**Worked example: the biaxial strain in the (001) plane at which MnFe2Ni3 (P2/m) reaches a given maximum atomic spin moment**

For MnFe2Ni3 (P2/m) we seek the biaxial strain in the (001) plane that brings its maximum atomic spin moment to 2.223 μB, allowing a tolerance of 0.009 μB. The calculations are run with LDA in FLEUR MaX-R8.1. The crystal structures had been relaxed beforehand with PBEsol. Only the settings -2, -1, 0, +1 and +2 % can be computed. Intermediate values are not available.

A first calculation at +2 % yields 2.367 μB.

The opening run, at an extreme setting, gave too high a value. That leaves settings on a single side. Next is +1 %, with a result of 2.325 μB.

The straight line through the last pair of points crosses the target at about -1.4 %, so the next run is at -1 %, the nearest setting. It yields 2.242 μB.

The direction was correct but the distance too small, so -2 % comes next, giving 2.196 μB.

No available setting meets the tolerance. The target, 2.223 μB, falls between the results at the neighbouring settings -2 % and -1 %, and the nearer of them is -1 %, giving 2.242 μB. Interpolating linearly between the two, we would reach the target at roughly -1.4 %.